Goal: find the pressure at which the lattice parameter a of TaNbN2 (C2/m) is 10.35 Å, give or take 0.01 Å. The calculations are done with PBE in SIESTA. Only a fixed set of settings is available for runs, namely 0, 1.5, 3 and 6 GPa.

Starting at 0 GPa, we get 10.41 Å. The value so far is too high. Since pressure usually shortens the lattice parameters, the next setting to try is 1.5 GPa, and it gives 10.39 Å. We are closer but not yet there, so the next run goes further, to 3 GPa. It gives 10.38 Å. A linear estimate based on the last two runs lands at about 7.5 GPa. The run at the nearest setting, 6 GPa, gives 10.35 Å. That lands within the tolerance, so we are done after four runs.